Which share of Ge replaced by Si brings the lattice parameter b of Ge5Sn3 (Cm) to 4.0810 Å, within 0.0070 Å? SCAN calculations in VASP give the answer. Runs are possible only at 0, 40, 60, 80 and 100 %.

At 80 %, the first run gives 4.1039 Å. This is above the target. With a single run the direction is unclear, so 40 % is tried next: 4.1683 Å. The linear estimate from the last two runs is about 94 %, so the next run is at 100 %, the nearest setting: 4.0818 Å. This meets the target of 4.0810 Å within tolerance, and no further runs are needed.